For MnZnTe2 (P4/mmm), the question is which biaxial strain in the (010) plane gives a density of 7.145 g/cm³, with a tolerance of 0.010 g/cm³. The runs use LDA in VASP. Calculations are available only at 0, +0.75, +1.5 and +2.25 %.

A first run at 0 % yields 7.202 g/cm³.
The value found up to this point is too high. Stretching a crystal usually lowers its density, so the search moves to +0.75 %, where the result is 7.139 g/cm³.
The target is reached within the tolerance, and the search finishes here.
Between the runs, a value of exactly 7.145 g/cm³ would lie at roughly +0.679 %.